The volume per atom of Si5Sn2C (Cmm2) as a function of strain along [010] under uniaxial stress, and where it meets the target

The question is at which strain along [010] under uniaxial stress the volume per atom of Si5Sn2C (Cmm2) reaches 20.245 Å³, to within 0.010 Å³. We answer it by calculation with r2SCAN in GPAW 26.7.0. It is worth stating the constraint explicitly: the only settings available for runs are -2.25, -1.5, -0.75 and 0 %.

The first calculation is done at 0 %. It gives 20.410 Å³. The value so far is too high. Since stretching a crystal usually gives it more volume, the next setting should lie on the side this indicates, and so we take -0.75 %, which gives 20.324 Å³. If we draw a straight line through the last two points, it meets the target near -1.44 %. We take -1.5 %, the closest setting we have, and obtain 20.246 Å³. This is within the tolerance, and the search is complete after three runs.